# The lattice parameter a of WSi2 (I4/mmm) as a function of share of Si replaced by Ge, and where it meets the target

We want to find the share of Si replaced by Ge at which WSi2 (I4/mmm) has a lattice parameter a of 4.6731 Å, within 0.0060 Å. The runs are done with PBEsol, using GPAW. We should keep in mind that runs can only be made at the following settings: 0, 12.5, 62.5, 87.5 and 100 %.

A first run at 62.5 % yields 4.6264 Å. We are too low, but one run does not show which direction raises the value. A second run at 87.5 % gives 4.6606 Å. From a linear estimate based on the last two runs, the target should lie near 97 %. The run at 100 %, as close as the settings allow, gives 4.6758 Å. That lies within the tolerance of the target, so the search ends here.